## Determination of the share of Al replaced by In that gives Al4GaSb5 (Imm2) a prescribed effective hole mass

Calculations with r2SCAN in VASP are used to find the share of Al replaced by In at which the effective hole mass of Al4GaSb5 (Imm2) comes to 0.171 mₑ, allowing a deviation of 0.005 mₑ. The available settings are restricted to 0, 25, 50 and 75 %, and no intermediate values can be computed.

At 25 %, the starting point, the result is 0.159 mₑ. This is too low. Since a single run does not show in which direction to proceed, a second run is made at 75 %. It gives 0.064 mₑ. Since the result departed further from the target, the setting is moved the other way, to 0 %, which yields 0.173 mₑ. This value lies within the tolerance, so no further runs are needed. Exactly 0.171 mₑ would, on interpolation between the runs, correspond to a setting of about 3.6 %.